The question is which of 10 crystals that contain aluminium has an isotopically pure lattice thermal conductivity at 300 K of 119 W/(m K), within 4 W/(m K). The isotopically pure lattice thermal conductivity at 300 K is calculated with PBEsol in the unnamed plane-wave code, one candidate at a time. The candidates and their known mean atomic masses are as follows.

```
candidate          mean atomic mass (u)
Al3Sb2P (Imm2)                    59.24
InAlN2 (Pmn2_1)                   42.45
Al2Ga2InP5 (Imm2)                 46.31
Al3InSb4 (Amm2)                   85.35
AlIn3P4 (P3m1)                    61.92
GaAl3N4 (P6_3mc)                  25.84
Al2Ga3N5 (R3m)                    33.32
AlGa4Sb5 (I-4m2)                  91.47
Al3InAs4 (Amm2)                   61.93
AlGaIn2Sb4 (R3m)                 101.67
```

Earlier results cover crystals that contain aluminium. Within this group, the isotopically pure lattice thermal conductivity at 300 K is mostly lower when the mean atomic mass is higher. This trend guides the next choice.

Run 1: Al3InAs4. Result: 23 W/(m K). The last result is too low. A crystal with a lower mean atomic mass is next. This is GaAl3N4, with a mean atomic mass of 25.84 u. It gives 119 W/(m K). This crystal is the one sought. The search ends after two runs.